The aim of this experiment is to find the biaxial strain in the (0001) plane at which Tl3Br2Cl (P-6m2) has a density of 5.940 g/cm³, with a tolerance of 0.020 g/cm³. The runs use PBE in SIESTA. The possible settings for a run are limited to -2.4, -1.2, 0, +1.2 and +2.4 %, so the answer has to be found among these values.

At +1.2 %, the starting point, the calculation gives 5.857 g/cm³. Because stretching a crystal usually lowers its density, a result that is too low tells us which side to search next. The protocol takes -1.2 % and obtains 6.021 g/cm³.

A linear estimate from the last two points puts the target near 0.0 %, so the run is made at 0 %, the closest setting available, and gives 5.938 g/cm³. This value satisfies the tolerance, so the protocol stops at this point.

All runs of this procedure are summarised in the following table, in chronological order.

```
strain (%)	density (g/cm³)
1.2	5.857
-1.2	6.021
0	5.938
```